Which thickness of a film with (11-20) faces gives CdS (wurtzite) a minimum direct gap of 2.02 eV, within 0.03 eV? We address this with PBEsol calculations in GPAW. Calculations are available only at 4.1, 6.2, 8.3 and 10.3 Å.

We start at 8.3 Å. This gives 1.84 eV. This value is too low. One run does not show the direction, so we try 4.1 Å. It gives 2.33 eV. The results at 4.1 Å and 8.3 Å bracket the target. The next run uses 6.2 Å, between the two. This yields 2.02 eV. This agrees with the target within the tolerance, and the search ends.